At which biaxial strain in the (001) plane does the volume per atom of Si11Ge (Cm) come to 20.94 Å³, to within 0.05 Å³? We answer this question with Tersoff calculations in LAMMPS. Calculations are available only at the following settings: 0, +1.2, +2.4 and +3.6 %.

The first run, at 0 %, gives 20.23 Å³.
Because stretching a crystal usually gives it more volume, a result that is too low tells us on which side of the current setting to look. The next run uses +1.2 % and yields 20.52 Å³.
A linear estimate from the last two results places the target near +2.9 %. We therefore run at +2.4 %, the nearest setting available, and obtain 20.80 Å³.
The change was in the right sense but too small. The next run is therefore made further on, at +3.6 %, and gives 21.07 Å³.
The search ends without a suitable setting. The results for +2.4 % and +3.6 %, which are adjacent settings, lie on either side of 20.94 Å³, yet neither is within the tolerance. Of the two, +3.6 % comes closest, giving 21.07 Å³. Interpolating linearly between them, one would reach the target at about +3.0 %.